### Searching over the biaxial strain in the (0001) plane for a wanted density of Ta2W3C2N3 (P3m1)

The density of Ta2W3C2N3 (P3m1) depends on the biaxial strain in the (0001) plane. We look for the biaxial strain in the (0001) plane that gives 15.45 g/cm³, within 0.02 g/cm³. For this we run PBEsol calculations in Quantum ESPRESSO. Only a fixed set of settings is available. These are -0.5, 0, +0.5 and +1 %.

The first setting tried is 0 %. It yields 15.66 g/cm³. Our value is too high. It is known that stretching a crystal usually lowers its density. This points to +1 % as the next setting. With +1 %, the value is 15.41 g/cm³.

The results at 0 % and +1 % lie on either side of the target. A run at +0.5 %, between them, gives 15.53 g/cm³. The settings +0.5 % and +1 % are neighbours. The target of 15.45 g/cm³ lies between their results. Neither result is within the tolerance. The closer one is +1 %, with 15.41 g/cm³. A straight line between the two results reaches 15.45 g/cm³ at about +0.83 %.

All runs just described are gathered in the table below. Read it from top to bottom to follow the order of the work.

```
strain (%)  density (g/cm³)
0                     15.66
1                     15.41
0.5                   15.53
```